Calculations with r2SCAN+D3(BJ) in GPAW are used to determine the biaxial strain in the (001) plane at which AlF3 (ReO3 type) attains a density of 2.995 g/cm³, to within 0.010 g/cm³. Runs are possible at no settings other than -2, -1, 0, +1 and +2 %, so the question can be answered only to within the spacing of this set.

The first run, at 0 %, gives 2.966 g/cm³.

It is known that stretching a crystal usually lowers its density. With the current value too low, this fixes the side on which the search must continue, and the run with -1 % returned 3.018 g/cm³.

With -1 % and 0 % adjacent among the available settings and their results lying on opposite sides of 2.995 g/cm³, no setting remains that could satisfy the tolerance. The nearest result, 3.018 g/cm³, comes from -1 %. A linear estimate between the two suggests that the target would be met at about -0.6 %.